To find a mean nearest-neighbour distance of 1.97 Å within 0.02 Å among 10 crystals that contain niobium, the candidates are calculated one by one with rev-vdW-DF2 in Quantum ESPRESSO.

For all candidates, the mean atomic mass is already available, as listed below.

| candidate | structure | mean atomic mass (u) |
|---|---|---|
| NbFeTe4 | Pm | 109.9 |
| NbMo2Te4Se2 | P3m1 | 105.9 |
| NbReTe2S2 | P-6m2 | 99.7 |
| ScNbF8 | Amm2 | 29.0 |
| NbBrN | Pmn2_1 | 62.3 |
| NbSn2Se3S3 | P3m1 | 73.7 |
| NbWP2Br2 | P-6m2 | 83.1 |
| NbBSe | R-3m | 60.9 |
| NbCrAs2Cl2 | P-6m2 | 60.9 |
| NbWS4 | P-6m2 | 67.5 |

Among crystals that contain niobium, a higher mean atomic mass mostly goes with a larger mean nearest-neighbour distance, according to earlier results. The search makes use of this.

Starting with NbWS4, the mean nearest-neighbour distance is found to be 2.45 Å. The result lies above the target. The search therefore moves to ScNbF8, whose mean atomic mass is lower at 29.0 u, and obtains 1.96 Å. This crystal matches the target 1.97 Å, so the search stops here after two runs.